Finding the biaxial strain in the (110) plane that gives MgF2 (rutile) a target band gap

The question is at which biaxial strain in the (110) plane the band gap of MgF2 (rutile) reaches 13.64 eV, within 0.02 eV. I approached it with QSGW calculations in VASP. The geometries used here come from an earlier relaxation with r2SCAN. Runs are possible at 0, +1, +2 and +3 % and at no other settings.

At 0 %, the calculation gives 13.78 eV. Since the starting point was an extreme setting and the result was too high, the search can only move in one direction. The next candidate is +2 %, and it yields 13.53 eV. A straight line through the last two runs reaches the target at about +1.1 %. The nearest available setting is +1 %, which gave 13.65 eV. The result is within the tolerance, which ends the search after three runs.